The task is to find which of 12 crystals that contain aluminium has an elastic constant C33 of 77.1 GPa, within 10.0 GPa. For this, the elastic constant C33 of one candidate after another is calculated with r2SCAN, using VASP 6.6.1.

The table below gives the formation energy for each candidate, as obtained in earlier calculations.

```
candidate   structure  formation energy (eV/atom)
AlIn2Sb3        I-4m2                       −0.23
Al2PN             R3m                       −0.83
AlO            I4/mmm                       −2.59
GaAlN2           P3m1                       −1.18
AlGaIn2Sb4      P-4m2                       −0.23
AlNi        CsCl type                       −0.70
SrAlSnH          P3m1                       −0.55
AlIn4As5        I-4m2                       −0.43
AlInAs2          P3m1                       −0.48
Al3As2N         I-4m2                       −0.65
Sc2AlN3         P-3m1                       −1.90
AlIn2AsP2        P3m1                       −0.46
```

In earlier results for crystals that contain aluminium, crystals with a higher formation energy mostly showed a lower elastic constant C33. Candidates are therefore picked with this trend in mind.

The search is started with Sc2AlN3. Its elastic constant C33 comes out as 505.2 GPa. A higher formation energy should bring the value down, so AlIn2Sb3 is chosen, with −0.23 eV/atom. Its result is 71.9 GPa. With this crystal the target is reached, so no further candidates need to be calculated.